# Which of the crystals that contain selenium has the wanted Young's modulus

Which of these 11 crystals that contain selenium has a Young's modulus of 50.52 GPa, within 1.00 GPa? The Young's modulus is calculated with PET-OMat-S in UPET 0.3.1, one candidate at a time.

For each candidate, the volume per atom is known from earlier calculations:

```
candidate    structure  volume per atom (Å³)
CaMgTeSe           R3m                  26.6
Zn4BeSe5         I-4m2                  22.3
Ba3Te2Se          P3m1                  42.2
InHgPSe            R3m                  28.4
Cd6TeSe2S3          Cm                  29.0
ZnCd2Hg2Se5       Imm2                  28.9
Pb2TeSe           R-3m                  32.6
BeCdSeS            R3m                  21.5
Zn2SeS             R3m                  21.9
Li8Se3S          Pm-3m                  17.4
MgMnSe2          P-4m2                  26.3
```

Among crystals that contain selenium, a larger volume per atom has mostly gone with a lower Young's modulus in earlier results. That is a useful guide for picking the next candidate.

First up is BeCdSeS, with a result of 65.75 GPa. To bring the value down, a crystal with a larger volume per atom is needed. InHgPSe, with a volume per atom of 28.4 Å³, gives 56.97 GPa. A straight line through the last two results puts the target at a volume per atom of about 33.5 Å³. Of the candidates left, Pb2TeSe comes nearest, at 32.6 Å³, and gives 49.89 GPa. The result falls within the tolerance, so this crystal is the answer and no more candidates need checking.